Which of the 13 crystals that contain magnesium reaches an effective electron mass of 0.315 mₑ, within 0.020 mₑ? To answer this, PBEsol calculations in VASP are run for one candidate at a time.

The table below lists the minimum direct gap for each candidate, taken from earlier calculations.

<table>
<tr><th>candidate</th><th>structure</th><th>minimum direct gap (eV)</th></tr>
<tr><td>MgCd4Te2Se3</td><td>R3m</td><td>0.31</td></tr>
<tr><td>MgZrO3</td><td>Pnma</td><td>4.03</td></tr>
<tr><td>Mg3Hg2O5</td><td>R-3m</td><td>0.56</td></tr>
<tr><td>CaMgSi2O6</td><td>R-3</td><td>5.26</td></tr>
<tr><td>MgZn2BeTe4</td><td>P3m1</td><td>1.64</td></tr>
<tr><td>MgSc4ZnS8</td><td>F-43m</td><td>0.87</td></tr>
<tr><td>Mg4CdSe3S2</td><td>I-4m2</td><td>1.98</td></tr>
<tr><td>Mg5TeSe2S2</td><td>Imm2</td><td>1.78</td></tr>
<tr><td>MgCd2Se3</td><td>I-4m2</td><td>1.08</td></tr>
<tr><td>Y2MgGeO6</td><td>P4/mmm</td><td>2.90</td></tr>
<tr><td>MgAg2SnS4</td><td>I-4</td><td>0.69</td></tr>
<tr><td>Mg2ZnSnO4</td><td>I4mm</td><td>2.26</td></tr>
<tr><td>Mg2ZrTiO6</td><td>I4mm</td><td>3.01</td></tr>
</table>

Earlier results for crystals that contain magnesium show that those with a larger minimum direct gap mostly have a larger effective electron mass, and this guides the choice. For CaMgSi2O6, the first candidate, the effective electron mass comes out as 0.536 mₑ. Too high. Next comes MgZrO3, whose minimum direct gap is smaller, at 4.03 eV, and its result is 1.047 mₑ. Moving away from the target, the result for MgZrO3 goes against the rule of thumb, and the minimum direct gap is evidently not all that counts. The search goes on. Since the result is above the target, the next candidate has a smaller minimum direct gap. The choice is MgCd4Te2Se3 (0.31 eV), which gives 0.065 mₑ. The last two results, joined by a straight line, point to a minimum direct gap near 1.26 eV. Next is MgCd2Se3, whose minimum direct gap of 1.08 eV is closest, and it gives 0.104 mₑ. Too low. Next comes Mg2ZnSnO4, whose minimum direct gap is larger, at 2.26 eV, and its result is 0.308 mₑ. This crystal is the one the search was looking for, found after five runs.